## Setting the biaxial strain in the (10-10) plane for a given density of AuPd (R-3m)

It is to be determined at which biaxial strain in the (10-10) plane a density of 16.03 g/cm³ ± 0.02 g/cm³ is obtained for AuPd (R-3m). PBEsol calculations are run in VASP for this. Runs may be carried out at 0, +0.75, +1.5 and +2.25 %, and at no other settings.

A starting run at +0.75 % yields 15.91 g/cm³. It is known that stretching a crystal usually lowers its density. With the current value too low, the search was therefore moved to 0 %, which gave 16.02 g/cm³. The result lies close enough to the target, and no further runs are needed. In total, two runs were made.